# Finding a crystal with a chosen formation energy among crystals that contain aluminium

In this example we had 14 crystals that contain aluminium and wanted to find one with a formation energy of −0.4534 eV/atom, within 0.0700 eV/atom. We calculated the formation energy with RPBE in SIESTA, one candidate at a time.

We began by looking up the volume per atom of each candidate, which earlier calculations had already provided. These values are collected here.

<table>
<tr><th>candidate</th><th>volume per atom (Å³)</th></tr>
<tr><td>Al2PN (R3m)</td><td>15.579</td></tr>
<tr><td>AlN (WC type)</td><td>9.172</td></tr>
<tr><td>Al5AgSe8 (F-43m)</td><td>23.253</td></tr>
<tr><td>TaAl2Rh (P4/mmm)</td><td>15.608</td></tr>
<tr><td>AlGaO3 (R3m)</td><td>10.087</td></tr>
<tr><td>La3AlN (Pm-3m)</td><td>27.266</td></tr>
<tr><td>ZnAl4CdO8 (F-43m)</td><td>10.591</td></tr>
<tr><td>AlGa5Sb5P (Cm)</td><td>29.794</td></tr>
<tr><td>Al5NiCu2Rh2 (C2/m)</td><td>14.440</td></tr>
<tr><td>ScAlGaN3 (Imm2)</td><td>10.227</td></tr>
<tr><td>Al5AgTe8 (F-43m)</td><td>29.755</td></tr>
<tr><td>Al3PN2 (P3m1)</td><td>13.688</td></tr>
<tr><td>TiTaAl9Mo (Fmm2)</td><td>15.754</td></tr>
<tr><td>TiAlRu2 (Heusler)</td><td>14.389</td></tr>
</table>

Among crystals that contain aluminium, a larger volume per atom had mostly gone together with a higher formation energy in earlier results. This pattern helped us decide which candidate to try.

We began with TiTaAl9Mo and obtained a formation energy of −0.3503 eV/atom. The result was above the target. We therefore picked Al5NiCu2Rh2, with a smaller volume per atom of 14.440 Å³, and got −0.5699 eV/atom. We drew a straight line through the last two results. It reached the target at a volume per atom of about 15.137 Å³, so we took Al2PN, the closest remaining candidate at 15.579 Å³. It gave −0.6528 eV/atom. The calculation for Al2PN moved away from the target. This went against the rule of thumb, so the volume per atom did not tell the whole story. The search continued. We were below the target. Following the rule of thumb, we tried TaAl2Rh, whose volume per atom of 15.608 Å³ is larger. The result was −0.4818 eV/atom. Its result fell within the tolerance of the target, and we ended the search after four runs.